Search over pressure for a set elastic constant C11 of Nb (bcc)

Search for the pressure that brings the elastic constant C11 of Nb (bcc) to 214.4 GPa, within 2.0 GPa, using PET-OMAD-S calculations in UPET. Only 0, 2, 4, 6 and 8 GPa can be run, and nothing else is available.

Run 1, at 0 GPa, gives 196.3 GPa.

A value below the target at the end of the range leaves only one direction open. The run with 4 GPa comes next and gives 213.4 GPa. This is close enough to 214.4 GPa, so the search ends here, after two runs.